# Locating the pressure at which InCu2 (P6_3/mmc) attains a given volume per atom

At which pressure does the volume per atom of InCu2 (P6_3/mmc) come to 14.36 Å³, within 0.04 Å³? This was determined from PBEsol calculations performed in VASP. Runs are available at 0, 2.5, 5 and 7.5 GPa and at no other settings.

The first run was performed at 0 GPa and gave 14.67 Å³. The current result was too high, and given that pressure lowers the volume per atom, the appropriate next setting was 5 GPa. This run returned 14.12 Å³. A straight line through the last two points reaches the target at about 2.8 GPa. The nearest available setting is 2.5 GPa, which gave 14.38 Å³. With this value inside the tolerance, the search was concluded.